This section determines the biaxial strain in the (0001) plane at which the maximum zone-centre phonon frequency without LO shift of SiO2 (P3_221) reaches 1137 cm⁻¹, within 1 cm⁻¹. The question is answered by calculations with PBEsol in the unnamed code. Calculations can be performed only at the following settings: -2, -1, 0, +1 and +2 %.

At +2 %, the first run produces a value of 1140 cm⁻¹. At the limit of the range the value obtained was higher than required. The search therefore moves inward to 0 %, for which the calculation gives 1134 cm⁻¹. A straight line through the last two runs reaches the target at about +1.0 %. The nearest available setting is +1 %, which gives 1137 cm⁻¹. This value lies within the tolerance, and the search concludes.